This entry records a search for the strain along [111] under uniaxial stress that brings the band gap of Si (diamond) to 1.255 eV, with a tolerance of 0.020 eV. Each run uses SCC-DFTB in DFTB+ 25.1. Results can only be obtained for 0, +1, +2 and +3 %.

At +1 %, the first calculation gives 1.164 eV. This lies below the target. To establish the direction, a second run is carried out at 0 %, which gives 1.268 eV. As this is within the tolerance around the target, the search ends.